We look for the strain along [0001] under uniaxial stress that gives Co6WMo (P-6m2) a density of 10.904 g/cm³, within 0.010 g/cm³, using EAM calculations in LAMMPS. The available runs cover -2, -1, 0, +1 and +2 % and nothing in between.

We start at 0 % and obtain 10.804 g/cm³. It is known that stretching a crystal usually lowers its density. With the current value too low, the search moves to -1 % and obtains 10.857 g/cm³. Treating the change between the last two runs as linear, we expect the target near -1.9 %. The run at -2 %, the nearest available, gives 10.906 g/cm³. With the target reached within the tolerance, no further runs are needed. In total the search took three runs.